Using the unnamed code with r2SCAN, we calculate the minimum direct gap of 10 crystals of space group P-4m2 one at a time until one comes within 0.2 eV of 1.1 eV. Each candidate's formation energy has been calculated before, and the values are gathered here.

```
candidate	formation energy (eV/atom)
Zr2HfTiS8	-1.46
HfSi3O8	-3.08
Cd4Te3Se	-0.61
LiGa3As2Se2	-0.74
TiSi3O8	-3.03
Al3AgAs2Se2	-0.67
B2PN	-0.33
ZrSi3O8	-3.06
HfTiO4	-3.43
Hf4SiGeSn2O16	-2.82
```

Looking at earlier results for crystals of space group P-4m2, a higher formation energy usually comes with a smaller minimum direct gap. The search makes use of this. First up is HfTiO4, which gives 2.8 eV. Too high, so a higher formation energy is called for. The next choice is Hf4SiGeSn2O16, at −2.82 eV/atom, and it yields 4.0 eV. Here the trend fails: Hf4SiGeSn2O16 lands further from the target, so factors other than the formation energy must play a part. The search goes on. Since the result is above the target, the next candidate should have a higher formation energy. We pick LiGa3As2Se2 (−0.74 eV/atom), which gives 1.2 eV. So this crystal is the one sought, found in three runs.